The search described below seeks the pressure at which AlGa3O6 (Cm) has a band gap of 2.77 eV, within 0.02 eV, with every run done with RPBE+D3 in GPAW. Each structure entered these calculations after a prior relaxation with PBEsol. Runs are available at 0, 3, 6, 9 and 12 GPa and at no other settings, which means the setting in question can only be one of these.

The search begins at 0 GPa, where the result is 2.70 eV. The first run sat at one end of the available settings, and its value came out too low. That left settings on one side only, so the search moved to 6 GPa, which gave 2.95 eV.

A linear estimate from the last two results places the target near 1.7 GPa. The closest setting available is 3 GPa, where the value is 2.82 eV. The search ended without a setting inside the tolerance. Between the neighbouring settings 0 GPa and 3 GPa, the results bracket 2.77 eV, yet both miss it by too much. The closest is 3 GPa with 2.82 eV, while linear interpolation places the target near 1.8 GPa.